# The biaxial strain in the (0001) plane at which CrNi3 (R-3m) reaches a desired Fermi velocity

At which biaxial strain in the (0001) plane does the Fermi velocity of CrNi3 (R-3m) reach 2.553 ×10⁵ m/s, within 0.010 ×10⁵ m/s? Calculations with PBEsol in VASP 6.6.1 answer this. All calculations start from crystal structures that PBE has already relaxed. Each candidate setting must come from this list: -3.6, -2.4, -1.2 and 0 %.

The first run, at 0 %, gives 2.365 ×10⁵ m/s.

No setting lies past the first one, and that first run gives a value that is too low. The search therefore turns to the remaining side and tries -2.4 %, which produces 2.548 ×10⁵ m/s.

That is within the tolerance, so the search stops here.